# Finding the strain along [100] under uniaxial stress at which HfGeSe4 (I4_1/a) reaches a target mean nearest-neighbour distance

Using the unnamed code at the PBEsol level, I search for the strain along [100] under uniaxial stress that brings the mean nearest-neighbour distance of HfGeSe4 (I4_1/a) to 2.487 Å, with a tolerance of 0.001 Å. Calculations were feasible at -1.2, 0, +1.2 and +2.4 % and at no other setting.

I begin at 0 %, where I find 2.494 Å.

At this point my result was too high. It is known that stretching a crystal usually moves its atoms apart, so the next setting I chose was -1.2 %, and it yielded 2.488 Å.

The result agrees with 2.487 Å within the tolerance, which concluded the search. In total I made two runs.